A target volume per atom among crystals that contain sulfur

The question is which of 12 crystals that contain sulfur has a volume per atom of 12.4 Å³, within 0.3 Å³. I calculated the volume per atom with PBEsol in VASP 6.6.1, one candidate at a time.

The table lists the mean atomic mass of each candidate, which was known beforehand:

| candidate | structure | mean atomic mass (u) |
|---|---|---|
| BeS | P6_3/mmc | 20.54 |
| ZnAg2SnS4 | I-4 | 66.01 |
| SnS2 | fluorite | 60.94 |
| LaBiS2O | P4/nmm | 85.60 |
| BiS | P4mm | 120.52 |
| CSO | R3m | 20.02 |
| TlAgS2 | P-4m2 | 94.09 |
| SrLi2SnS4 | I-42m | 43.56 |
| PdS | P4_2/m | 69.24 |
| HfS2 | CdI2 type | 80.87 |
| SiGeS4 | Cmmm | 38.16 |
| MgH8C2S2N2O4 | P2_1/c | 11.19 |

Looking at earlier results for crystals that contain sulfur, those with a higher mean atomic mass tend to have a larger volume per atom. I used that to pick candidates.

1. First up: BiS, with a volume per atom of 21.8 Å³.
2. That's above the target. Next is SiGeS4, whose mean atomic mass is lower at 38.16 u, and it gives 18.3 Å³.
3. That's too high, so next is a crystal with a lower mean atomic mass: MgH8C2S2N2O4, at 11.19 u. It gives 12.4 Å³.

This one meets the target of 12.4 Å³, so the search ends here after three runs.